**Tuning the mean nearest-neighbour distance of Hf3Si3N8 (C2) through the pressure**

For Hf3Si3N8 (C2), the goal is a mean nearest-neighbour distance of 1.780 Å within 0.001 Å, and MACE-MPA-0+D3(BJ) calculations in MACE 0.3.16 are used to find the pressure that achieves it. Only the settings 0, 5, 10 and 20 GPa were available for the calculations, and any answer must be drawn from them.

We begin at 0 GPa, which yields 1.796 Å. The value so far was too high. Because pressure usually brings the atoms closer together, the next run used 5 GPa, which gave 1.788 Å.

Drawing a straight line through the last two results places the target near 10.0 GPa. The run at 10 GPa, the nearest possible setting, gives 1.780 Å. This lies within the tolerance, so the search ends here.